Runs with EAM in LAMMPS 22 Jul 2025 determine at which thickness of a film with (110) faces the surface energy of AuW (CsCl type) equals 0.958 J/m², within 0.009 J/m². Our setup supports runs at 4.5, 9, 13.6 and 18.1 Å only.

We start at 9 Å and obtain 1.028 J/m². This is too high, and one run does not show which way to move, so the second run goes to 4.5 Å. It gives 0.956 J/m². The result matches the target of 0.958 J/m² within the tolerance, and the search stops after two runs.